### Search over share of Si replaced by Ge for a target lattice parameter b of W2MoSi6 (C222)

This search looks for the share of Si replaced by Ge that gives W2MoSi6 (C222) a lattice parameter b of 7.946 Å ± 0.030 Å. The runs are made with PET-MAD-S 1.6+D3(BJ) in UPET. The available settings are limited to 0, 33.3, 50, 83.3 and 100 %.

A first calculation at 83.3 % yields 8.192 Å. The value is above the target. With one point the direction is unknown. A second run at 100 % gives 8.239 Å. This moved the result away from the target. The next run goes the other way, to 33.3 %, and gives 8.010 Å. Joined by a straight line, the last two runs reach the target at about 15 %. So the next run is at 0 %, the nearest setting available. It gives 7.872 Å. The settings 0 % and 33.3 % are neighbours. The target 7.946 Å lies between their results. Neither result is within the tolerance. The closest is 33.3 %, with 8.010 Å. A straight line between the two results reaches 7.946 Å at about 18 %.